To find which of 9 elemental crystals reaches a basal-plane product of resistivity and mean free path of 7.126 ×10⁻¹⁶ Ω m² within 0.200 ×10⁻¹⁶ Ω m², the basal-plane product of resistivity and mean free path is calculated for one candidate after another with r2SCAN in the unnamed code.

Candidates and their volume per atom, from prior calculations:

```
candidate	volume per atom (Å³)
Li (R-3m)	20.99
Al (I4_1/amd)	18.77
Rh (hcp)	13.77
Si (I4_1/amd)	15.24
Ir (hcp)	14.26
Sc (R-3m)	24.95
Pt (I4/mmm)	15.48
In (hcp)	26.49
Tc (hcp)	14.21
```

For elemental crystals, previous results link a larger volume per atom to a larger basal-plane product of resistivity and mean free path in most cases, which informs the next choice. For Li, the first candidate, the basal-plane product of resistivity and mean free path comes out as 9.767 ×10⁻¹⁶ Ω m². Too high. The next choice is Pt, whose volume per atom is smaller at 15.48 Å³. It yields 4.099 ×10⁻¹⁶ Ω m². From the last two points, a linear estimate points to a volume per atom of roughly 18.42 Å³. Al, with 18.77 Å³, is the nearest candidate left. Its result is 5.114 ×10⁻¹⁶ Ω m². The search stops here with no match. For the volume per atom, the results so far and the search rule give a range of 18.77 Å³ to 20.99 Å³, which contains no untried candidate. In total, three runs were made, and the closest was Al with 5.114 ×10⁻¹⁶ Ω m².